# Tuning the volume per atom of Pb2SeS (R-3m) by varying the biaxial strain in the (10-10) plane

Goal: the biaxial strain in the (10-10) plane at which Pb2SeS (R-3m) has a volume per atom of 28.2 Å³, within 0.1 Å³. Calculations with PBE in VASP. The settings are limited to -1.2, 0, +1.2 and +2.4 %.

The first setting, 0 %, gives 28.5 Å³. The value is too high. Since stretching a crystal usually gives it more volume, the next setting is -1.2 %, which gives 28.2 Å³. The target of 28.2 Å³ is met within tolerance, so the search stops here.